Calculations with r2SCAN+D3(BJ) in the unnamed code show at which biaxial strain in the (010) plane the density of TaVO5 (Pmn2_1) comes to 5.66 g/cm³, within 0.01 g/cm³. The calculations can be done at -0.8, 0, +0.8 and +1.6 % only.

The first run, at 0 %, gives 5.75 g/cm³.

A value that is too high calls for a change of setting. Since stretching a crystal usually lowers its density, the change went toward +0.8 %. This gave 5.70 g/cm³.

A straight line through the last two runs reaches the target at about +1.44 %. The nearest available setting is +1.6 %. It gives 5.65 g/cm³.

This is close enough to the target of 5.66 g/cm³. The search stops here.